The band gap of Sr2BrN (R-3m) as a function of share of Sr replaced by Ba

I looked for the share of Sr replaced by Ba at which Sr2BrN (R-3m) has a band gap of 1.932 eV, allowing 0.040 eV either way, and used LDA in SIESTA for every run. The available settings are 0, 25, 50, 75 and 100 %. No runs are possible between or beyond these values.

My first run was at 50 %. It gave 1.159 eV.

The result lies below the target, but one run says nothing about the direction, so I added a run at 0 %. That gave 1.912 eV. Since this lies within the tolerance, no further runs were needed. The search took two runs in total.